# The static permittivity of Ge3N4 (Fd-3m) as a function of share of Ge replaced by Si

The task is to find the share of Ge replaced by Si at which Ge3N4 (Fd-3m) has a static permittivity of 13.72, to within 0.20. The calculations use PBE in VASP 6.6.1. Only the settings 0, 16.7, 50, 83.3 and 100 % are available for runs.

The search begins at 16.7 %, with a result of 15.48. This is too high, and one run does not show which way to go. A second run at 83.3 % gives 13.64. The value is close enough to the target, so the search ends after two runs.